### Target density of states near the Fermi level among crystals of two elements

Target: a density of states near the Fermi level of 0.263 states/eV per atom within 0.010 states/eV per atom, among 9 crystals of two elements. Each candidate is calculated in turn with PBE+D3 in VASP.

For each candidate, the mean nearest-neighbour distance from earlier calculations is as follows.

```
candidate     structure  mean nearest-neighbour distance (Å)
AgBi             P4/mmm                                3.183
SbO2           fluorite                                2.284
CaPb3        Cu3Au type                                3.468
LiPb          CsCl type                                3.042
BP            NiAs type                                2.160
Cu3P           P6_3/mmc                                2.308
LaTe          rock salt                                3.216
In2Au      antifluorite                                2.856
CaTl3        Cu3Au type                                3.404
```

Among crystals of two elements, those with a larger mean nearest-neighbour distance have mostly had a higher density of states near the Fermi level in earlier results, and the choice of candidates follows this.

AgBi comes first and gives 0.391 states/eV per atom.

This is too high, so a crystal with a smaller mean nearest-neighbour distance comes next: In2Au, with 2.856 Å. It gives 0.347 states/eV per atom.

By a straight line through the last two results, the target lies at a mean nearest-neighbour distance of about 2.232 Å. SbO2 (2.284 Å) is nearest and yields 0.507 states/eV per atom.

The result for SbO2 moved away from the target, against the rule of thumb, so mean nearest-neighbour distance is not all that counts. The search goes on. Since the value is too high, the search moves to a smaller mean nearest-neighbour distance: BP (2.160 Å), giving 0.265 states/eV per atom.

With the result inside the tolerance of the target, this crystal is the one sought. The search took four runs.